For Mo4Se3S5 (P3m1), we searched for the biaxial strain in the (0001) plane yielding a density of 5.71 g/cm³ within 0.02 g/cm³, with each run calculated at the r2SCAN+D3(BJ) level in the unnamed plane-wave code. Runs can be carried out only at -1, 0, +1 and +2 %, with no intermediate settings.

A first calculation at 0 % gives a value of 5.75 g/cm³.

With the current value too high, the choice of the next setting follows from the fact that stretching a crystal usually lowers its density. Accordingly, +1 % is calculated next and yields 5.65 g/cm³.

Neither 0 % nor +1 %, which are adjacent among the available settings, brings the result within the tolerance, even though the target of 5.71 g/cm³ lies between their results. The closest is 0 %, with 5.75 g/cm³. On a straight line between the two results, the target would be reached at about +0.4 %.